At what strain along [1-100] under uniaxial stress does the minimum direct gap of GaAlN2 (P3m1) come to 2.775 eV, within 0.005 eV? To find out, we ran PBEsol calculations in VASP at several settings. Only the settings 0, +0.5, +1 and +1.5 % are available for runs, so the search is limited to these.

The search begins at 0 %, where the value is 2.839 eV. Since the extreme setting we began with gave a value that was too high, the search could only proceed in one direction. Running +1 % next gave 2.776 eV. The result is within the tolerance, which completes the search after two runs.